My aim was to find a crystal among 11 crystals that contain strontium with a Debye temperature of 428 K, allowing a deviation of 8 K. Each candidate was calculated separately with rigid-ion Morse in LAMMPS 22 Jul 2025. For each candidate, the mean nearest-neighbour distance is known from earlier calculations, as shown in the following table.

| candidate | structure | mean nearest-neighbour distance (Å) |
|---|---|---|
| Ba2SrO3 | Cmcm | 2.664 |
| SrNiSi2O6 | C2/c | 1.726 |
| SrZrO3 | cubic perovskite | 2.252 |
| BaSr3Sn4O12 | Im-3m | 2.209 |
| BaSrZrTiO6 | P4/nmm | 2.156 |
| SrZnO2 | P4/mmm | 2.406 |
| SrCaZr2O6 | Cmmm | 2.185 |
| BaSr2Ti2SnO9 | P3m1 | 2.139 |
| SrCaGe2O6 | P4/mmm | 2.041 |
| BaSrZrSnO6 | P4mm | 2.225 |
| Ba3SrZr4O12 | Im-3m | 2.266 |

Earlier results for crystals that contain strontium show that those with a larger mean nearest-neighbour distance mostly have a lower Debye temperature. I used this to guide my choice.

1. The first candidate I calculated was BaSr2Ti2SnO9, and its Debye temperature came out as 561 K.
2. This was too high, so I chose a crystal with a larger mean nearest-neighbour distance next: Ba3SrZr4O12, whose mean nearest-neighbour distance is 2.266 Å. It gave 559 K.
3. To bring the result down, I went to Ba2SrO3, which has a larger mean nearest-neighbour distance (2.664 Å). Its result was 277 K.
4. A linear estimate from the last two results pointed to a mean nearest-neighbour distance of about 2.451 Å. I picked SrZnO2, with 2.406 Å, as the closest remaining crystal and obtained 429 K.

This crystal matches the target of 428 K within the tolerance, which ended my search.